**Finding the pressure that gives CoSi (P2_13) a target mean nearest-neighbour distance**

We look for the pressure at which CoSi (P2_13) has a mean nearest-neighbour distance of 2.323 Å, within 0.002 Å, and run RPBE calculations in GPAW to find it. Runs exist only at the following settings: 0, 4, 8 and 12 GPa.

A first run at 0 GPa returns 2.335 Å.

So far the result is too high. Because pressure usually brings the atoms closer together, the next run uses 4 GPa and obtains 2.324 Å. This lies within the tolerance, so the search stops.